### Searching crystals of three elements for a target effective electron mass

This protocol describes a search through 10 crystals of three elements for an effective electron mass of 0.385 mₑ, within 0.020 mₑ. The candidates are calculated one by one with GPAW at the PBEsol level. Previous calculations provide the band gap of all candidates, and we summarise them in the table that follows.

```
candidate,band gap (eV)
ZnHgS2 (Pmn2_1),0.5
Rb6Br5Cl (C2/m),4.1
ScBO3 (R-3c),4.3
Pb2OF5 (C2/m),1.0
GeSnS2 (Pm),0.3
LiAg2Br3 (Cmmm),0.7
LiSbTe2 (R-3m),0.7
ZnSn2F6 (Immm),2.9
Na5CuSb2 (R-3m),0.4
K4ZnAs2 (R-3m),0.8
```

The choice is guided by earlier results for crystals of three elements. In those, crystals with a larger band gap mostly show a larger effective electron mass.

For LiSbTe2, the first candidate, the effective electron mass is 0.147 mₑ. The result is below the target. We therefore choose a candidate with a larger band gap, namely Pb2OF5 (1.0 eV), and obtain 0.483 mₑ. Joining the two latest results by a straight line, we expect the target near a band gap of 0.9 eV. We take K4ZnAs2, whose band gap of 0.8 eV is nearest, and obtain 0.236 mₑ. After three runs, the search comes to an end without finding the crystal. With a target of 0.385 mₑ, the results and the guiding rule narrow the band gap to the range from 0.8 eV to 1.0 eV. None of the candidates not yet computed lies inside it. The result closest to the target was that of Pb2OF5, at 0.483 mₑ.